### Search among crystals of space group P-3m1 that contain phosphorus for a crystal with a specified longitudinal speed of sound

To identify a crystal with a longitudinal speed of sound of 7.274 km/s (tolerance 0.090 km/s) among 8 crystals of space group P-3m1 that contain phosphorus, MACE-MPA-0 calculations were run in MACE for one candidate at a time. Earlier calculations had given the mean nearest-neighbour distance of every candidate. These values are collected in the following table.

```
candidate   mean nearest-neighbour distance (Å)
BaMg2P2                                    2.76
TaMnP2                                     2.37
VMnP2                                      2.32
TaNb2P3                                    2.46
Ta3Nb3P4C2                                 2.37
Na3Bi2PS6                                  2.79
SrCd2P2                                    2.76
NbMnP2                                     2.38
```

Earlier results for crystals of space group P-3m1 that contain phosphorus had shown a tendency for those with a larger mean nearest-neighbour distance to have a lower longitudinal speed of sound, and the search made use of this. The first candidate was SrCd2P2, for which the longitudinal speed of sound came out as 4.331 km/s. The value was below the target. A crystal with a smaller mean nearest-neighbour distance, TaMnP2 at 2.37 Å, was calculated next and yielded 5.531 km/s. As the last result was too low, the search moved to a smaller mean nearest-neighbour distance and took VMnP2 (2.32 Å), giving 7.236 km/s. This matched the target of 7.274 km/s within the tolerance, so this crystal was the one being looked for.